We are looking among 13 crystals that contain hafnium for one with a band gap of 4.8 eV, give or take 0.2 eV. Candidates are calculated one by one with RPBE in SIESTA. The crystal structures had been relaxed beforehand with PBEsol. The mean atomic mass of each candidate is already known and is listed below.

```
candidate	mean atomic mass (u)
MgHfS3 (P4mm)	59.8
Hf4TiN5 (I4/mmm)	83.2
ZrHf2GeO8 (Pmm2)	54.1
Hf2W3N5 (R-3m)	97.9
HfSi3O8 (P3m1)	32.6
HfS2 (fluorite)	80.9
Hf4SiGeSn2O16 (P-4m2)	54.5
BaSrHf2O6 (P4/mmm)	67.8
HfTa (Cmmm)	179.7
SrHfO3 (Pnma)	62.8
ScHfSiGe (Pmn2_1)	81.0
Sr2HfSnO6 (Fm-3m)	56.8
Hf2TaWO8 (Cmm2)	70.8
```

Among crystals that contain hafnium, those with a higher mean atomic mass mostly have a smaller band gap, judging by earlier results. That shapes which candidate we try.

We start with Hf2TaWO8. Its band gap is 0.0 eV. Since the value is too low, we try HfSi3O8, which has a lower mean atomic mass of 32.6 u. Result: 4.9 eV. This is the crystal we were looking for, so the search stops after two runs.